In this exercise we look among 12 crystals that contain tin for one with an effective hole mass of 1.212 mₑ, within 0.040 mₑ. The effective hole mass is calculated for one candidate at a time with rVV10 in the unnamed plane-wave code.

From earlier calculations we know the band gap of each candidate, and these values are collected in the table that follows.

| candidate | band gap (eV) |
|---|---|
| SnPbSeS (Pmn2_1) | 0.38 |
| SrSnO2 (P4mm) | 1.26 |
| Sn2S3 (Pnma) | 0.50 |
| CaSnO2 (P4mm) | 1.42 |
| MgSnO2 (P4mm) | 1.53 |
| GeSnBi2Sb2S8 (R3m) | 0.56 |
| GeSnBi4Te8 (P-1) | 0.41 |
| Sn4SeS7 (P3m1) | 0.88 |
| GeSnO2 (Cmc2_1) | 1.51 |
| Ge2SnPbSe3S (Cm) | 0.73 |
| GeSn2Pb5Te2Se6 (Cm) | 0.70 |
| Nb2Sn3S10 (C2/m) | 0.39 |

For crystals that contain tin, earlier results suggest that a larger band gap mostly goes with a larger effective hole mass. This trend helps us decide which candidate to try next. Our first choice is GeSn2Pb5Te2Se6. Its effective hole mass is 0.387 mₑ. That falls short of the target, so we move to MgSnO2, which has a larger band gap of 1.53 eV. The calculation gives 1.730 mₑ. A straight line through the last two results puts the target at a band gap of about 1.21 eV. Of the candidates left, SrSnO2 is closest, at 1.26 eV. It gives 0.699 mₑ. A straight line through the last two results puts the target at a band gap of about 1.39 eV. Nearest remaining: CaSnO2 (1.42 eV), which gives 1.206 mₑ. The search among the crystals is complete, since this one meets the target of 1.212 mₑ.